Here the task is to find which strain along [0001] under uniaxial stress gives CoSn (P6/mmm) a basal-plane product of resistivity and mean free path of 63.46 ×10⁻¹⁶ Ω m², within 1.00 ×10⁻¹⁶ Ω m², and PBEsol calculations in VASP 6.6.1 do the work. Keep in mind, though, that runs are possible at -3, -1.5, 0, +1.5 and +3 % and nowhere in between.

Our opening run at −3 % yields 53.94 ×10⁻¹⁶ Ω m².

An extreme setting was tried first, and its value is too low. The search therefore moves to the remaining side, starting with −1.5 %, which yields 60.38 ×10⁻¹⁶ Ω m².

Right direction, not enough distance, so we push on to 0 %, which gives 65.94 ×10⁻¹⁶ Ω m².

What we end up with is a target, 63.46 ×10⁻¹⁶ Ω m², caught between −1.5 % and 0 %, two adjacent settings whose results both miss it by more than the tolerance. Of the two, 0 % comes closer, giving 65.94 ×10⁻¹⁶ Ω m², and a linear estimate between them places the target at about −0.7 %.

If you want the whole sequence at a glance, every run so far is in the table below, in the order it was made.

```
strain (%)  basal-plane product of resistivity and mean free path (×10⁻¹⁶ Ω m²)
−3                                                                        53.94
−1.5                                                                      60.38
0                                                                         65.94
```